Finding a crystal with a target transverse speed of sound among crystals of space group P2_1/c

Which of 10 crystals of space group P2_1/c has a transverse speed of sound of 3.07 km/s, within 0.07 km/s? To answer this, we run PBE calculations in VASP, one candidate at a time. Earlier calculations supply the volume per atom for all candidates, and I list them here.

```
candidate  volume per atom (Å³)
Mg3N2O8                  10.929
HgSb4                    34.489
RuAs4                    19.312
GeS2O6                   13.707
HfO2                     11.670
RuSb4                    25.809
TaPO                     14.529
WMoC                     12.586
HfGeO4                   11.183
FeTeS                    17.301
```

Earlier results for crystals of space group P2_1/c show that those with a larger volume per atom mostly have a lower transverse speed of sound. I use this to guide the choice. Our first calculation treats RuSb4 and gives a transverse speed of sound of 1.87 km/s. This is below the target, so we pick a crystal with a smaller volume per atom next: TaPO, with a volume per atom of 14.529 Å³. It gives 2.05 km/s. Since the last value is too low, the next candidate is Mg3N2O8, with a smaller volume per atom of 10.929 Å³. We obtain 3.96 km/s. The last two results suggest, by a straight line, a volume per atom of about 12.606 Å³ for the target. Among the candidates left, WMoC (12.586 Å³) is nearest, and its result is 3.55 km/s. We fit a straight line to the last two results and obtain a volume per atom of about 14.526 Å³ for the target. The closest remaining candidate, GeS2O6 with 13.707 Å³, gives 3.07 km/s. That is close enough to 3.07 km/s, and the search ends with this crystal.